Which thickness of a film with (11-20) faces gives Cd4SeS3 (P3m1) the required minimum direct gap

We search for the thickness of a film with (11-20) faces that brings the minimum direct gap of Cd4SeS3 (P3m1) to 2.28 eV within 0.04 eV, using PBE in the unnamed code. The available runs cover 4.2, 6.4, 8.5 and 10.6 Å and no settings in between.

The search begins at 8.5 Å, which gives 1.75 eV.

That is too low, and one run does not show which way to go, so the second run uses 4.2 Å. It gives 2.28 eV.

That meets the target of 2.28 eV within the tolerance, and the search stops.